## Search over biaxial strain in the (001) plane for the volume per atom of HfTiGe2 (Pmma)

The aim was a volume per atom of 17.103 Å³ for HfTiGe2 (Pmma), with a tolerance of 0.020 Å³, reached by varying the biaxial strain in the (001) plane. All runs were done in UPET at the PET-OMAD-S level. Runs were available for 0, +1, +2 and +3 %, and only for these.

The search began at 0 %, which gave 16.979 Å³. The result up to this point was too low, and stretching a crystal usually gives it more volume. The search accordingly moved to +2 %, where the value was 17.203 Å³. From the last two runs, a linear estimate placed the target near +1.1 %. Since +1 % was the closest available setting, it was used, giving 17.093 Å³. With this the target of 17.103 Å³ was met within the tolerance, and the search stopped.